To find which of 11 crystals with the fluorite structure reaches a volume per atom of 10.98 Å³ within 0.70 Å³, calculations with PBE in VASP are made candidate by candidate.

The table below lists the mean atomic mass, already known, for each candidate.

| candidate | mean atomic mass (u) |
|---|---|
| LiCl2 | 25.9 |
| ZrH2 | 31.1 |
| TlAs2 | 118.1 |
| NbSn2 | 110.1 |
| LuH2 | 59.0 |
| AlIn2 | 85.5 |
| TlRh2 | 136.7 |
| MoBi2 | 171.3 |
| MoSe2 | 84.6 |
| TaAl2 | 78.3 |
| SiSn2 | 88.5 |

Among crystals with the fluorite structure, a higher mean atomic mass has mostly gone with a larger volume per atom in earlier results, and this guides the search.

The search starts with ZrH2, which gives 9.25 Å³. Next, because the value is too low, comes TaAl2, whose mean atomic mass of 78.3 u is higher. Its result is 20.47 Å³. Too high a result calls for a lower mean atomic mass, and LuH2, with 59.0 u, gives 10.60 Å³. Since this is within the tolerance of the target value, this crystal is the one that was looked for, found after three runs.